SrAlGaSe4 (P4/nbm): adjusting thickness of a film with (101) faces to reach a target ionisation energy

The aim is to find the thickness of a film with (101) faces at which SrAlGaSe4 (P4/nbm) has an ionisation energy of 5.834 eV, to within 0.008 eV. The runs use r2SCAN in the unnamed plane-wave code. The settings available for the runs are 4.8, 7.2, 9.6 and 12 Å, and no others.

At 9.6 Å, the first result is 5.960 eV. Too high so far. To learn which way to move, we add a run at 7.2 Å, which gives 5.924 eV. The last step went the right way but not far enough, so we go further, to 4.8 Å. It gives 5.835 eV. That result is close enough to the target of 5.834 eV, and we stop after three runs.